### Finding the pressure that gives HfO2 (Pnma) a target lattice parameter a

At which pressure does the lattice parameter a of HfO2 (Pnma) come to 5.5024 Å, within 0.0010 Å? Calculations with PBEsol in SIESTA 5.4.2 answer the question. The data set contains runs at 0, 1.5, 3 and 4.5 GPa only.

A first run at 0 GPa returns 5.5188 Å. Because the value is too high and pressure usually shortens the lattice parameters, the search chooses 3 GPa next. That run returns 5.5024 Å. The result is close enough to the target, and no further run is needed.